This search looks for the biaxial strain in the (0001) plane that gives GdYP2 (R-3m) a strain normal to the plane of 0.992 %, within 0.200 %. Each run is a calculation with PET-OMat-S in UPET. Runs were possible at a fixed set of values, namely -2.4, -1.2, +1.2 and +2.4 %.

We start at +2.4 %. The result is -1.950 %. A known effect guides the next step: a crystal that is stretched in a plane usually gets thinner across it. The value so far is too low. So the search moves to -1.2 %. That run gives 0.990 %. This meets the target closely enough, and the search ends.